## Screening crystals of space group P-3m1 for a target mean nearest-neighbour distance

Which of 14 crystals of space group P-3m1 has a mean nearest-neighbour distance of 2.54 Å, within 0.02 Å? To find out, the mean nearest-neighbour distance is calculated with PBEsol in GPAW 26.7.0, one candidate at a time. For every candidate, the mean atomic mass is known in advance and given in the following table.

| candidate | mean atomic mass (u) |
|---|---|
| BaLi2S2 | 43.1 |
| Rh3Si2 | 73.0 |
| Cu2AuBi3 | 158.5 |
| Cu5Pt | 85.5 |
| K2PtC2 | 59.5 |
| Hf3Ti3Al2C4 | 65.1 |
| ScTaP2 | 72.0 |
| Nb4BP2C | 57.0 |
| ZnFeTe2 | 94.1 |
| MnFeTe2 | 91.5 |
| Rb2PtC2 | 78.0 |
| Cs2GaCuCl6 | 61.2 |
| Ta2Nb3Mo | 122.8 |
| K2TiF6 | 26.7 |

Past results for crystals of space group P-3m1 suggest that a higher mean atomic mass mostly comes with a larger mean nearest-neighbour distance. The search leans on that tendency when picking candidates. First in line is K2PtC2, with a calculated mean nearest-neighbour distance of 2.09 Å. Being too low, the result points towards a higher mean atomic mass, so Ta2Nb3Mo is tried next. Its mean atomic mass is 122.8 u, and it yields 2.79 Å. On a linear estimate from the last two results, the target lies at a mean atomic mass near 100.2 u. ZnFeTe2, with 94.1 u, is the closest of the remaining crystals and gives 2.60 Å. Drawing a straight line through the two latest results suggests a mean atomic mass of roughly 85.0 u. The nearest remaining candidate is Cu5Pt, at 85.5 u, which yields 2.53 Å. That is within the tolerance, so this crystal is the one the search was looking for, found after four runs.